At which pressure does the lattice parameter a of SrCuPbO3 (Imm2) reach 3.440 Å, within 0.007 Å? Calculations with PBEsol in VASP 6.6.1 are used to find out. Calculations are available only at 0, 2.5, 5 and 10 GPa.

Run one is made at 0 GPa and gives 3.512 Å. So far the result is too high. It is known that pressure usually shortens the lattice parameters. The search therefore moves to 2.5 GPa, which gives 3.473 Å.

By a linear estimate from the two most recent runs, the target lies at about 4.6 GPa. At 5 GPa, the nearest available setting, the result is 3.436 Å. This meets the tolerance. The search is complete.